## Thickness of a film with (0001) faces required for a target electron affinity in Al2O3 (R-3c)

Search over thickness of a film with (0001) faces for Al2O3 (R-3c). Goal: electron affinity 2.014 eV ± 0.010 eV. Each run uses vdW-DF-C09 in SIESTA. Before these calculations, all structures had been relaxed with PBEsol. The available settings are limited to 6.5, 8.7, 10.9 and 13 Å.

Run 1 at 10.9 Å yields 1.801 eV. This is below the target. To find which way to go, a second run follows at 13 Å. It gives 1.761 eV. Wrong direction. The next run, at 6.5 Å, gives 2.007 eV. The target was 2.014 eV. This result is within tolerance, and the search stops here.

All runs described above are listed below in the order performed.

```
thickness (Å)  electron affinity (eV)
10.9                            1.801
13                              1.761
6.5                             2.007
```